# Finding a target minimum direct gap among crystals that contain sulfur

Starting from 9 crystals that contain sulfur, candidates were calculated one by one with PBEsol in CP2K to find one with a minimum direct gap of 1.34 eV, within 0.06 eV. The structures used here had first been relaxed with r2SCAN+D3(BJ). The table below gives the known mean atomic mass of each candidate.

| candidate | mean atomic mass (u) |
|---|---|
| H3C4S (P2_1/c) | 10.39 |
| W4Se5S3 (Cm) | 102.20 |
| PtSnS4 (P3m1) | 73.67 |
| NbPS4 (Cm) | 42.02 |
| AlPS4 (I222) | 31.03 |
| PH2C8SF3 (P-1) | 14.54 |
| CSO (R3m) | 20.02 |
| CS2 (rutile) | 25.38 |
| Pt2Sn2SeS7 (Cm) | 77.58 |

Candidates were chosen using a trend seen in earlier results for crystals that contain sulfur, where a higher mean atomic mass mostly came with a smaller minimum direct gap.

1. The search started from PH2C8SF3, which gave 1.70 eV.
2. This was too high, so a crystal with a higher mean atomic mass came next: CS2, with a mean atomic mass of 25.38 u. It gave 2.84 eV.
3. The result for CS2 moved away from the target, against the rule of thumb, so the mean atomic mass was not all that mattered. The search continued. Since the value was too high, PtSnS4 was calculated next, as its mean atomic mass of 73.67 u was higher. The result was 1.52 eV.
4. A linear estimate from the last two results placed the target near a mean atomic mass of 80.25 u. The closest remaining candidate was Pt2Sn2SeS7, at 77.58 u, which gave 1.34 eV.

The search ended here, since this crystal was the one being looked for.